We want to find the thickness of a film with (11-20) faces at which ZnInAsSe (R3m) has an electron affinity of 4.36 eV, to within 0.04 eV, using PBEsol calculations in the unnamed plane-wave code. Calculations are available only at the following settings: 4.2, 8.3, 12.5 and 16.7 Å.

Starting at 4.2 Å, the result is 3.54 eV. The opening run was placed at the edge of the range of settings. Its result fell short of the target, which leaves only the settings on one side to explore. Moving to 8.3 Å gives 4.02 eV. Continuing in the same direction to 12.5 Å gives 4.21 eV, as the previous step had not gone far enough. The last step went the right way but not far enough, so we go on to 16.7 Å, which gives 4.33 eV. With that, the target is met within the tolerance, and the search ends.